At which pressure does the minimum optical phonon frequency of Be (hcp) equal 512.16 cm⁻¹, within 2.00 cm⁻¹? The question is answered by PET-OMAD-S calculations in UPET. The setting can take only the values 0, 4, 8, 12 and 16 GPa, and no others are available for calculation.

The initial run is made at 0 GPa and gives 466.24 cm⁻¹.

The value from the first run was too low, and that run already used an extreme setting. So the search can only go one way. 4 GPa comes next and gives 478.20 cm⁻¹.

A straight line through the last two runs reaches the target at about 15.4 GPa. The nearest available setting, 16 GPa, gives 511.54 cm⁻¹.

As this is within the tolerance of the target value, no further runs were made. The search required three runs.

In order of execution, the runs were as follows.

<table>
<tr><th>pressure (GPa)</th><th>min. optical phonon at Γ (cm⁻¹)</th></tr>
<tr><td>0</td><td>466.24</td></tr>
<tr><td>4</td><td>478.20</td></tr>
<tr><td>16</td><td>511.54</td></tr>
</table>